**Band gap of crystals that contain sulfur and selection of a candidate**

For 11 crystals that contain sulfur, the task is to find one whose band gap equals 2.559 eV within 0.070 eV, by calculating the band gap of single candidates in GPAW with WC. All structures were relaxed beforehand with r2SCAN, and these geometries were kept for the present calculations.

The candidates and their previously known mean atomic masses are as follows.

```
candidate            mean atomic mass (u)
Sc2GeTe2S2 (Imm2)                    68.8
NaAgS (I4/mmm)                       54.3
Ga2TeSeS (Cc)                        75.6
GeBi2Te2S2 (Imm2)                   115.7
SnPbTeS (P4/mmm)                    121.4
GeS2 (I-42d)                         45.6
ZnPbS2 (P4/mmm)                      84.2
PdPtTe2S2 (P2/m)                    103.5
Ga4Te2Se3S (Cm)                      80.3
Mg2TeS (P3m1)                        52.1
MgAl2In2CdS8 (Imm2)                  48.3
```

Earlier results for crystals that contain sulfur show that those with a higher mean atomic mass mostly have a smaller band gap. This is used to guide the choice of candidates.

The search begins with ZnPbS2, giving 0.000 eV. Being below the target, the result points to a lower mean atomic mass. For GeS2 (mean atomic mass 45.6 u), the calculation gave 2.535 eV. The value falls within the tolerance, so the search was stopped at this crystal.